Among 9 crystals of space group Cm that contain germanium, the search looks for a transverse speed of sound of 3.0 km/s, allowing 0.1 km/s. Each candidate is calculated separately with PET-MAD-S 1.6 in UPET. For each candidate, the mean atomic mass is known in advance. The table lists it.

```
candidate    mean atomic mass (u)
Ge4Te3Se                    94.04
TiCu4GeS6                   47.25
GeSn2Sb                    107.95
Ge3Sn5C2                    83.55
TaW2SiGe5                  104.43
Si5Ge4PbC2                  55.18
Li4La4Si5Ge                 56.89
PtGe4Te3Se2                102.63
Si2Ge3C7                    29.84
```

The search is guided by earlier results for crystals of space group Cm that contain germanium, in which a higher mean atomic mass mostly came with a lower transverse speed of sound.

1. For Si2Ge3C7, the first candidate, the transverse speed of sound is 4.0 km/s.
2. Above target, so the next candidate is Li4La4Si5Ge, with a higher mean atomic mass of 56.89 u. It gives 3.0 km/s.

The crystal meets the criterion, so no further candidate is needed. Total: two runs.